The target is a density of 4.026 g/cm³ for ZnGeAs2 (I-42d), with a tolerance of 0.050 g/cm³. We vary the share of As replaced by P and compute each setting with PBE in GPAW. We restrict the calculations to the settings 0, 25, 50, 75 and 100 %, since the setup admits no others.

Starting at 25 %, we find 4.863 g/cm³. Too high. A single run gives no direction, so we add a run at 50 %, which yields 4.612 g/cm³.

The last step goes the right way but not far enough, so we continue to 75 %. It gives 4.338 g/cm³. Since the last step helps but does not reach the target, we move on to 100 % and find 4.038 g/cm³. With this result inside the tolerance around the target of 4.026 g/cm³, the search concludes after four runs.